# Which pressure gives HfFe2 (P6_3/mmc) the wanted maximum atomic spin moment

Finding the pressure at which the maximum atomic spin moment of HfFe2 (P6_3/mmc) is 1.309 μB, within 0.040 μB, took several LDA (VWN) calculations in FLEUR, which I describe below. I should add that the structures used here had already been relaxed with PBE. Runs are possible only at 0, 5, 10 and 15 GPa, so that is the set of settings to choose from.

The first run, at 0 GPa, gave 1.608 μB.

With the first run at the very end of the range and its value too high, there was just one direction left to go. 10 GPa came next and gave 1.298 μB.

Since this lies within the tolerance, the search was complete after two runs.

Exactly 1.309 μB would lie at about 9.65 GPa, going by an interpolation between the runs.